## Search over biaxial strain in the (100) plane for a set density of K3TaNb2O9 (Cm)

At what biaxial strain in the (100) plane does the density of K3TaNb2O9 (Cm) reach 5.574 g/cm³, within 0.010 g/cm³? To be settled by PBEsol calculations in VASP. Possible settings for the runs: -2, -1, 0, +1 and +2 % only.

First run at 0 %: 5.442 g/cm³. The result is too low, and stretching a crystal usually lowers its density. Moved to −2 % accordingly, which gives 5.580 g/cm³. That meets the target of 5.574 g/cm³ within tolerance. No further runs needed. The runs, interpolated, would give exactly 5.574 g/cm³ at about −1.91 %.